We seek the biaxial strain in the (001) plane at which the volume per atom of Cu4Pd (P4_2/m) reaches 12.15 Å³ within 0.01 Å³, using calculations with MEAM in LAMMPS. The accessible settings are limited to -2.4, -1.2, 0, +1.2 and +2.4 %.

We start at 0 %, which gives 12.01 Å³. As stretching a crystal usually gives it more volume and the result so far is too low, the search moves to +2.4 %, giving 12.15 Å³. The result matches the target of 12.15 Å³ within tolerance, and no further runs are needed.